The question is at which strain along [0001] under uniaxial stress the density of WMo3N4 (P-6m2) comes to 11.293 g/cm³, within 0.010 g/cm³. The runs use PBEsol in VASP 6.6.1. The available settings are -4.5, -3, -1.5 and 0 %. No other setting can be run.

At -1.5 %, the first run gives 11.162 g/cm³. The value so far is too low. Since stretching a crystal usually lowers its density, the next setting is -3 %. It gives 11.235 g/cm³. Drawing a straight line through the last two results points to about -4.2 %. The next run is at -4.5 %, the nearest possible. It gives 11.296 g/cm³. This matches 11.293 g/cm³ within the tolerance. The search stops after three runs.